Task: find the share of S replaced by Se at which ZnS (wurtzite) has a refractive index of 2.58 (tolerance 0.01). Method: PBEsol, in the unnamed code. Restriction: the setting is limited to 0, 16.7, 50 and 83.3 %.

The first run is at 16.7 % and gives 2.50. Since the value is too low and one run cannot show the direction, the next run is at 83.3 %. It gives 2.65. A straight line through the last two runs reaches the target at about 52 %. The nearest available setting is 50 %, which gives 2.58. This is within the tolerance, and the search ends.